This section looks for one among 10 crystals of two elements with an elastic constant C12 of 131 GPa, within 6 GPa. Candidates are calculated one at a time with PET-MAD-S 1.6 in UPET.

The following table collects known values. It lists the volume per atom of each candidate, as found in earlier calculations.

```
candidate   structure  volume per atom (Å³)
LaSc3           Fm-3m                 27.43
V4N             Pm-3m                 11.96
Al7Pb            R-3m                 18.42
GeSe              R3m                 23.57
NbGe2          I4/mmm                 16.21
TaRu2          P6_422                 15.36
WN           wurtzite                 11.84
Hf2Rh          I4/mcm                 19.23
BaAs            P-6m2                 36.03
NaSn3      Cu3Au type                 26.08
```

Earlier results for crystals of two elements show that those with a larger volume per atom mostly have a lower elastic constant C12. This guides the choice. The search begins with V4N, which gives 193 GPa. The result is too high. The next candidate is Hf2Rh, with a larger volume per atom of 19.23 Å³. It gives 132 GPa. This crystal fits. Two runs were made in all.